The question here is at which shear strain between [001] and [010] the mean nearest-neighbour distance of MnNiCl4 (Cmmm) reaches 2.4291 Å, within 0.0005 Å. I answered it with PBE calculations in VASP 6.6.1. Only a fixed set of settings could be run, namely 0, +0.75, +1.5 and +2.25 %.

The first run, at 0 %, gave 2.4356 Å. At the extreme setting used first, the result came out too high. This left settings on one side only, and the following run, at +0.75 %, gave 2.4324 Å. The last two runs, joined by a straight line, point to about +1.52 %. I therefore calculated at +1.5 % and obtained 2.4290 Å. With this value inside the tolerance, I ended the search, having made three runs.